We determine, with CHGNet 0.3.0 calculations in the chgnet package, the strain along [111] under uniaxial stress that brings the volume per atom of BN (zinc blende) to 5.918 Å³ within 0.010 Å³. Calculations are available only at -3, -1.5, 0, +1.5 and +3 %.

At +1.5 %, the first run yields 5.991 Å³.

So far the value is too high. The next setting, 0 %, is chosen on the side indicated by the fact that stretching a crystal usually gives it more volume, and it gives 5.941 Å³.

The value moved toward the target without reaching it. A run further on, at -1.5 %, gives 5.892 Å³.

The results for -1.5 % and 0 %, two neighbouring settings, lie on either side of 5.918 Å³ and both miss the tolerance. The best available setting is 0 %, giving 5.941 Å³. By linear interpolation, the target corresponds to approximately -0.7 %.